I have 11 crystals of space group R3m to choose from and want one with a minimum direct gap of 1.699 eV, within 0.100 eV. The minimum direct gap is calculated with PBE in GPAW, candidate by candidate. The following list shows the mean atomic mass of all candidates, which is available before the search begins.

```
candidate    mean atomic mass (u)
BaZrO2F2                     49.8
Ti2Pt2SiGe                   97.8
GaBAs2                       57.6
CsKPtBr3Cl3                  79.2
YScN2                        40.5
Hf2NiPtSn2                  141.4
ZnPbSeS                      95.9
GaInAsP                      72.6
NaLaSeO                      64.2
BaPbSeS                     113.9
SrTiO3                       36.7
```

Earlier results on crystals of space group R3m link a higher mean atomic mass to a smaller minimum direct gap in most cases, and I rely on that when picking candidates.

The first candidate is BaZrO2F2. Its minimum direct gap comes out as 4.199 eV.

To bring the value down, I go to a crystal with a higher mean atomic mass: BaPbSeS (113.9 u). It gives 1.669 eV.

With this crystal I have found the one with 1.699 eV, after two runs in all.